Locating the pressure at which BaSrHf2O6 (P4/mmm) reaches the wanted lattice parameter c

At which pressure does the lattice parameter c of BaSrHf2O6 (P4/mmm) come to 8.197 Å, within 0.007 Å? We answer this with PBE runs in VASP 6.6.1. The only settings we can calculate are 0, 3, 6 and 9 GPa.

At 0 GPa the calculation returns 8.331 Å.

We know that pressure usually shortens the lattice parameters. With the value too high, the next setting is 3 GPa, and it returns 8.281 Å.

The linear estimate from the last two runs points to 8.0 GPa. We run at 9 GPa, the closest setting we have, and get 8.193 Å.

That is within the tolerance. The search takes three runs in total.